Which of 11 crystals of four elements has an effective electron mass of 0.380 mₑ, within 0.020 mₑ? We answer this by calculating one candidate at a time with PBE in VASP. Previous calculations provide the band gap of all candidates, and we summarise them in the table that follows.

| candidate | structure | band gap (eV) |
|---|---|---|
| MgPb4Se4S | I4mm | 0.7 |
| Ba3Ti2PbO9 | Amm2 | 1.2 |
| CsTlPb2Br6 | Pmn2_1 | 2.8 |
| YScAl2O6 | P4/mmm | 1.8 |
| Li2SnPbI6 | P4/m | 1.1 |
| RbScSiO4 | P6_3 | 4.3 |
| YScGaN3 | Pm | 1.1 |
| Sr2ZrHfO6 | P2_1/c | 3.8 |
| Mg2ScTaO6 | Pmm2 | 2.6 |
| LaYGa2O6 | R32 | 3.5 |
| Y2ScInN4 | R3m | 0.9 |

For crystals of four elements, earlier results indicate that the effective electron mass is mostly larger when the band gap is larger. The next candidate is chosen with this in mind.

We begin with LaYGa2O6. Result: 0.488 mₑ. Since we are above the target, we move to a smaller band gap. Mg2ScTaO6, at 2.6 eV, gives 0.477 mₑ. The result is above the target. We therefore choose a candidate with a smaller band gap, namely YScAl2O6 (1.8 eV), and obtain 0.687 mₑ. Contrary to the rule of thumb, YScAl2O6 took us further from the target. The band gap evidently does not decide everything, and the search goes on. We are above the target and go to a smaller band gap: the calculation for MgPb4Se4S, with a band gap of 0.7 eV, yields 0.239 mₑ. From a linear estimate through the two most recent results, the target should lie at a band gap of about 1.0 eV. The next candidate is Y2ScInN4, with 0.9 eV, and it gives 0.386 mₑ. Hence this crystal is the one we set out to find, and the search ends.